### Finding the thickness of a film with (0001) faces that gives ZnSnO3 (R-3) a chosen minimum direct gap

At what thickness of a film with (0001) faces does the minimum direct gap of ZnSnO3 (R-3) come to 1.70 eV, within 0.04 eV? I answered this with PBE calculations in VASP. It should be said that runs could only be carried out at 4.8, 9.5, 14.3 and 19.1 Å, and no intermediate settings were considered.

At 9.5 Å, the first calculation gives 1.96 eV. This is too high. One result is not enough to tell which way to move, so a second run was done at 14.3 Å, and it gives 1.72 eV. This is within the tolerance: 14.3 Å gives 1.72 eV, so two runs were enough to reach 1.70 eV.